You wanted to know what biaxial strain in the (110) plane brings the maximum zone-centre phonon frequency without LO shift of Zr2HfTiO8 (I-42m) to 734.16 cm⁻¹, give or take 0.30 cm⁻¹. I ran PBEsol calculations in the unnamed code to find out. We can run at -3, -2, -1 and 0 %, but not at anything in between or beyond those.

Starting at 0 %, I obtained 733.35 cm⁻¹. The opening run took the setting at one limit of the range and fell short. Every remaining candidate therefore lay on one side, and −1 % came next, giving 734.08 cm⁻¹. That falls within the tolerance, so no further runs were needed.